At which biaxial strain in its plane does the minimum direct gap of BiSbSe3 (single layer) come to 1.01 eV, within 0.01 eV? The following runs with PBE in FLEUR settle this. All structures were first relaxed with PBEsol and then used as they were. In this workflow the setting can take the values -2, -1, 0, +1 and +2 % and nothing in between.

Our first setting is 0 %. The result is 1.08 eV. Since the result is too high and a single point says nothing about the direction, we add a run at −1 %, which gives 1.11 eV. From a straight line through the last two points, the target should lie near +2.3 %. The nearest setting we can use is +2 %, and it gives 1.01 eV. With that, the target is reached within the tolerance and the workflow stops.